## Selecting a crystal from crystals that contain germanium by its shear modulus

Among 11 crystals that contain germanium, the workflow searches for one with a shear modulus of 119 GPa within 3 GPa. The shear modulus is obtained from LDA calculations in the unnamed code, one candidate at a time.

Before the search begins, the volume per atom of each candidate is taken from earlier calculations and listed in the table that follows.

| candidate | volume per atom (Å³) |
|---|---|
| PtGeAs (half-Heusler) | 17.99 |
| GeSn3Se2S6 (C2/m) | 22.28 |
| SiGeSn2 (Pmm2) | 26.91 |
| GeTe (R3m) | 25.53 |
| TaGeC2 (P6_3mc) | 12.83 |
| Ge3Sn4C (P-43m) | 24.26 |
| SiGeSn2O8 (Immm) | 10.08 |
| Si2Ge3C (Imm2) | 17.11 |
| LaNbGe2O8 (I-4m2) | 12.33 |
| Si7Ge8Sn (F-43m) | 21.56 |
| Mg2SiGeAs4 (I-4) | 23.30 |

The choice of candidates is guided by earlier results for crystals that contain germanium: there, a larger volume per atom mostly comes with a lower shear modulus.

The first crystal to be calculated is Mg2SiGeAs4, and the result is 27 GPa. The result is below the target. The search therefore moves to a crystal with a smaller volume per atom, SiGeSn2O8 (10.08 Å³), which gives 121 GPa. This value matches 119 GPa within the tolerance, so this crystal is the one that was looked for.